The task is to find, among 12 crystals that contain silver, one with a maximum zone-centre phonon frequency without LO shift of 703 cm⁻¹ (within 20 cm⁻¹). Candidates are calculated one by one using LDA in the unnamed code. Earlier calculations give the mean nearest-neighbour distance for each candidate:

```
candidate                  mean nearest-neighbour distance (Å)
RbAgF3 (cubic perovskite)                                2.305
LiAg2 (P2/m)                                             2.668
AgGaS2 (R3m)                                             2.391
AlAgO2 (P3m1)                                            1.852
Ti2Ag (I4/mmm)                                           2.777
GaAgO2 (P6_3/mmc)                                        1.994
GaAg3 (Cu3Au type)                                       2.816
AlAgS2 (P3m1)                                            2.377
AlAgTe2 (I-42d)                                          2.636
Hf2Ag (I4/mmm)                                           2.939
Al3Ag (P-6m2)                                            2.763
Ag2O (Pn-3m)                                             2.008
```

We can use a trend seen before in crystals that contain silver: a larger mean nearest-neighbour distance mostly comes with a lower maximum zone-centre phonon frequency without LO shift. It points to the next candidate.

1. We start with RbAgF3 and get 478 cm⁻¹.
2. That is too low, so next is a crystal with a smaller mean nearest-neighbour distance. This is GaAgO2, at 1.994 Å, and it gives 712 cm⁻¹.

Found it after two runs. The search ends.